The question is which strain along [001] under uniaxial stress brings the band gap of ZnCd3Te2Se2 (Amm2) to 1.07 eV, within 0.01 eV. Calculations with GLLB-SC in GPAW answer it. The structures were relaxed beforehand with r2SCAN. Runs are possible only at -3.6, -2.4, -1.2 and 0 %.

The first run, at -2.4 %, gives 1.14 eV.

The value is too high, and one run gives no direction. So the next run is at -1.2 %. It gives 1.11 eV.

Fitting a straight line to the last two points puts the target at about +0.4 %. The run at 0 %, the nearest option, gives 1.07 eV.

This meets the target of 1.07 eV within the tolerance. The search stops after three runs.